# Screening crystals that contain indium for a target minimum direct gap

Target: a minimum direct gap of 0.42 eV, within 0.06 eV, among 9 crystals that contain indium. Candidates are calculated one at a time with revPBE in SIESTA 5.4.2. Geometry relaxation was done separately, with PBEsol.

Known mean atomic mass for all candidates:

<table>
<tr><th>candidate</th><th>structure</th><th>mean atomic mass (u)</th></tr>
<tr><td>InHO2</td><td>Pmn2_1</td><td>37</td></tr>
<tr><td>ScGa4InN6</td><td>Cm</td><td>44</td></tr>
<tr><td>Al7InN8</td><td>P3m1</td><td>26</td></tr>
<tr><td>AlInCd3O6</td><td>R3m</td><td>52</td></tr>
<tr><td>YGa4InN6</td><td>Cm</td><td>47</td></tr>
<tr><td>ScInN2</td><td>P4/mmm</td><td>47</td></tr>
<tr><td>Mg3AlInO6</td><td>R3m</td><td>28</td></tr>
<tr><td>AlIn2N3</td><td>Cm</td><td>50</td></tr>
<tr><td>Ga4In2AsP5</td><td>Cm</td><td>62</td></tr>
</table>

The choice relies on earlier results for crystals that contain indium: where the mean atomic mass is higher, the minimum direct gap is mostly smaller. First candidate: Mg3AlInO6. Its minimum direct gap is 1.92 eV. Too high. Next is AlInCd3O6, with the higher mean atomic mass of 52 u, giving 0.16 eV. That is too low. Next comes a crystal with a lower mean atomic mass: YGa4InN6, at 47 u. It gives 1.42 eV. A straight line through the last two results puts the target at a mean atomic mass of about 51 u. Nearest among those left: AlIn2N3 (50 u), giving 0.73 eV. The search ended without a match. The results so far and the search rule place the wanted mean atomic mass between 50 u and 52 u. No untried candidate falls in that range. The closest result was for AlInCd3O6, at 0.16 eV.